The question is which of 12 crystals that contain tungsten has a band gap of 2.144 eV, within 0.100 eV. The band gap is calculated with HSE03 in the unnamed code, one candidate at a time. The geometries are taken from an earlier relaxation carried out with PBE.

Already known for all of them, the mean atomic mass is shown in the following table.

\begin{tabular}{lrr}
\hline
candidate & structure & mean atomic mass (u) \\
\hline
WO3 & P6/mmm & 57.96 \\
WSe3 & P6/mmm & 105.19 \\
TaW2MoCN3 & P3m1 & 87.33 \\
TiWO5 & Pmn2\_1 & 44.53 \\
HfWO5 & I4mm & 63.19 \\
HfWO4 & Pmn2\_1 & 71.05 \\
HfWO5 & Pmn2\_1 & 63.19 \\
WS3 & P6/mmm & 70.00 \\
Ca2CrWO8 & I-4m2 & 37.00 \\
W2MoO9 & Cmmm & 50.64 \\
HfW3O8 & C2/m & 71.50 \\
TiWO5 & I4mm & 44.53 \\
\hline
\end{tabular}

For crystals that contain tungsten, earlier calculations indicate that where the mean atomic mass is higher, the band gap is mostly smaller. This trend steers the search.

1. The crystal HfWO4 comes first, and its band gap turns out to be 0.000 eV.
2. That is too low, so a crystal with a lower mean atomic mass is chosen next: TiWO5 (Pmn2_1), whose mean atomic mass is 44.53 u. It gives 2.210 eV.

The value is close enough to the target of 2.144 eV, so the search ends with this crystal.